Using PBE in ABINIT, the minimum direct gap of 13 crystals of space group Cm is calculated one candidate at a time until one lies within 0.1 eV of 1.1 eV.

Earlier calculations give the formation energy for every candidate, as shown in the following table.

| candidate | formation energy (eV/atom) |
|---|---|
| ScGa2InO6 | -2.0729 |
| Mg3ZnO4 | -2.3076 |
| Ge4SN4O | -0.3156 |
| Ga2B3P2N3 | -0.2988 |
| AlGa2InS6 | -0.6698 |
| Al7InAs3P5 | -0.5251 |
| GaB5P6 | -0.2787 |
| Ga7Sb3P4 | -0.2599 |
| YAl3In4N8 | -0.5665 |
| GaAl3N4 | -1.1649 |
| AlIn2BN4 | -0.2121 |
| GaInN2 | -0.1357 |
| AlGa2As3 | -0.3950 |

Among crystals of space group Cm, a higher formation energy has mostly gone with a smaller minimum direct gap in earlier results, and the search uses this as a guide.

The search begins with Ga7Sb3P4. Its minimum direct gap is 0.2 eV. Below the target, the search moves to a lower formation energy and takes AlGa2InS6 (-0.6698 eV/atom). This gives 1.1 eV. With a result inside the tolerance, this is the crystal sought, found after two runs.